The question here is which of 9 crystals of space group P-4m2 reaches a density of 2.4 g/cm³, give or take 0.2 g/cm³. We calculated the density one candidate at a time, using PET-OMAD-S in UPET 0.3.1.

We already have the mean atomic mass for all candidates. It is given in the following table.

```
candidate	mean atomic mass (u)
AlIn5P6	65.6
CsKMgSe2	70.9
B2AsN	27.6
GeSn2C	80.5
Si7C	26.1
MgHg3O4	86.3
TiGe3O8	32.8
Ni2HN	33.1
Al2Ga2As3P	56.1
```

Previous results for crystals of space group P-4m2 suggest that the mean atomic mass and the density tend to rise together: a higher mean atomic mass mostly means a higher density. We let this guide our choice. For Al2Ga2As3P, our first candidate, we get a density of 4.2 g/cm³. Since this is too high, the next candidate should have a lower mean atomic mass. We chose Ni2HN (33.1 u) and got 6.9 g/cm³. Against our rule of thumb, Ni2HN ends up further from the target. This shows that the mean atomic mass is not the only thing that counts, so we continued the search. Since the value exceeds the target, a candidate with a lower mean atomic mass is chosen, namely Si7C (26.1 u). The calculation yields 2.5 g/cm³. That does it. Si7C comes out at 2.5 g/cm³, and we reached the target of 2.4 g/cm³ in three runs.